We sought the crystal among 10 crystals of space group P4/mmm that contain tin whose density is 10.684 g/cm³, within 0.300 g/cm³. The density was calculated for one candidate at a time with PBEsol in SIESTA 5.4.2.

The mean atomic mass of each candidate is already known and is listed below.

```
candidate	mean atomic mass (u)
AuSn	157.8
BaZr2SnO6	53.4
CsSnIBr2	107.7
InCuSn2	103.9
CuPd2Sn	98.8
AuPd2Sn	132.1
NaSnIBr2	85.7
AgPd2Sn	109.9
Ba2ZrSnO6	58.1
SrSn2PbO6	62.8
```

Among crystals of space group P4/mmm that contain tin, a higher mean atomic mass mostly goes with a higher density, according to earlier results. We use this to guide the search.

We started with SrSn2PbO6, which gave 7.579 g/cm³. With the result below the target, we turned to CuPd2Sn, whose mean atomic mass of 98.8 u is higher. It yielded 10.777 g/cm³. It is therefore the crystal that was looked for. The search required two runs.